# Target ionisation energy of GeSe (single layer): scan over share of Se replaced by S

The question was at which share of Se replaced by S the ionisation energy of GeSe (single layer) would come to 4.86 eV, with a tolerance of 0.03 eV. Calculations with HSE06 in VASP were used to answer it. The crystal structures had been relaxed beforehand with PBE. Calculations were possible only at 0, 25, 50, 75 and 100 %, so the search was restricted to these settings.

The first run, at 100 %, gave 5.38 eV.

The first result, obtained at the end of the available range, was too high. Only one direction was left to search, and 50 % was tried next. It gave 4.99 eV.

The last two runs, joined by a straight line, pointed to about 33 %. The next run was therefore made at 25 %, the nearest available setting, and gave 4.86 eV.

With this result inside the tolerance, the search was complete after three runs.